The lattice parameter b of Zn3CdSe2S2 (Cmm2) is to be brought to 8.263 Å, within 0.010 Å, by choosing the share of Zn replaced by Mg. Calculations use PBEsol in Quantum ESPRESSO 7.5. Only the settings 0, 33.3, 66.7 and 100 % are available for calculation.

The first run, at 0 %, gives 7.956 Å. At the starting setting, which lies at one end of the range, the value came out too low. All remaining candidates lie on one side of this setting. Of these, 33.3 % was run next. Its result is 8.054 Å.

The direction was right, but the step was short. At 66.7 %, further on, the result is 8.142 Å. The last step moved toward the target without reaching it. Going further, the run at 100 % gives 8.256 Å. The target is met at 100 %, with 8.256 Å. In total, four runs were made.

The table below summarizes the runs described above in their original sequence.

| share replaced (%) | b (Å) |
|---|---|
| 0 | 7.956 |
| 33.3 | 8.054 |
| 66.7 | 8.142 |
| 100 | 8.256 |